Which of the crystals of space group Imm2 that contain nitrogen has the Young's modulus we want

I looked for a crystal with a Young's modulus of 352.7 GPa, within 10.0 GPa, among 11 crystals of space group Imm2 that contain nitrogen, working through them one at a time with PET-MAD-S 1.6 in UPET. The table below lists the volume per atom of each candidate, taken from earlier calculations.

```json
[
  {"candidate": "ScAlGaN3", "volume per atom (Å³)": 9.677},
  {"candidate": "Zr2HfTiN4", "volume per atom (Å³)": 11.302},
  {"candidate": "ZrHf4CN4", "volume per atom (Å³)": 11.936},
  {"candidate": "TaNb2CN2", "volume per atom (Å³)": 11.029},
  {"candidate": "Al4GaP4N", "volume per atom (Å³)": 18.245},
  {"candidate": "TaNbCN", "volume per atom (Å³)": 11.209},
  {"candidate": "YScInN3", "volume per atom (Å³)": 12.892},
  {"candidate": "Hf2NbCN2", "volume per atom (Å³)": 11.637},
  {"candidate": "GaIn4Sb3N2", "volume per atom (Å³)": 24.244},
  {"candidate": "Ga2InAsN2", "volume per atom (Å³)": 15.956},
  {"candidate": "CaSi6N8", "volume per atom (Å³)": 11.675}
]
```

For crystals of space group Imm2 that contain nitrogen, earlier results show the volume per atom and Young's modulus mostly move in opposite directions: where the volume per atom is larger, the Young's modulus is mostly lower. That guided the choice.

1. To begin with I took Al4GaP4N, which gave 139.9 GPa.
2. That is too low, so next I took a crystal with a smaller volume per atom: TaNb2CN2, whose volume per atom is 11.029 Å³. It gave 329.6 GPa.
3. On a straight line through the previous two points the target falls at a volume per atom of about 10.150 Å³. Taking the nearest candidate left, ScAlGaN3 (9.677 Å³), gave 361.4 GPa.

That makes this crystal the one being looked for, and the search stops here.